I look for the strain along [001] under uniaxial stress that gives AgBiO2 (C2/m) a band gap of 2.28 eV, within 0.01 eV. Method: HSE06@PBE, run in GPAW. The geometries come from an earlier PBEsol relaxation. My choice is limited to -1.2, 0, +1.2 and +2.4 %.

At 0 % the result is 2.23 eV.
Below the target. To find the direction, I add a run at +2.4 %. It gives 2.38 eV.
The last two points, joined by a straight line, put the target near +0.8 %. Closest available: +1.2 %. It gives 2.28 eV.
This result is within the tolerance, so no further runs are needed.